Calculations with r2SCAN+D3(BJ) in the unnamed code are made one candidate at a time to find which of 14 point defects in crystals that contain selenium has a change in volume per atom of 2.4 %, within 0.1 %. Values of distance to the site's neighbours for all candidates are available from previous calculations:

| candidate | crystal structure | defect | mean distance to neighbours (Å) |
|---|---|---|---|
| Mo4Se5S3 | Cm | Ta-doped, cell of 24 atoms | 2.5242 |
| GaIn3Se3S | P3m1 | Ge-doped, cell of 32 atoms | 2.6103 |
| SnSeS | P3m1 | N-doped, cell of 36 atoms | 2.2451 |
| NbSe2 | P6_3/mmc | P-doped, cell of 54 atoms | 2.4334 |
| Ga8Se5S3 | P3m1 | P-doped, cell of 48 atoms | 2.3197 |
| Mg2Cd3Te3Se2 | Cm | Bi-doped, cell of 30 atoms | 2.8338 |
| TiPt2SnSe8 | P3m1 | Al-doped, cell of 48 atoms | 2.5688 |
| Bi2Se3 | R-3m | Sr-doped, cell of 35 atoms | 3.0682 |
| HfSe2 | CdI2 type | La-doped, cell of 27 atoms | 2.9194 |
| InSe | P-6m2 | B-doped, cell of 32 atoms | 2.2709 |
| Ta2Se3S | P3m1 | I-doped, cell of 24 atoms | 2.8591 |
| Ga3Se2S | P3m1 | Bi-doped, cell of 36 atoms | 2.6454 |
| GeSeS | P-3m1 | Hf-doped, cell of 24 atoms | 2.5341 |
| Pt2TeSe2S | P3m1 | 11.1% Cl | 2.5521 |

In earlier results for point defects in crystals that contain selenium, the change in volume per atom is mostly larger when the distance to the site's neighbours is larger. This relation is used to select the next candidate. The calculation for Bi-doped Mg2Cd3Te3Se2, chosen first, gives a change in volume per atom of 0.2 %. With the result too low, the search turns to a larger distance to the site's neighbours. La-doped HfSe2, with 2.9194 Å, gives 2.5 %. This lies inside the tolerance, which identifies this crystal as the one sought.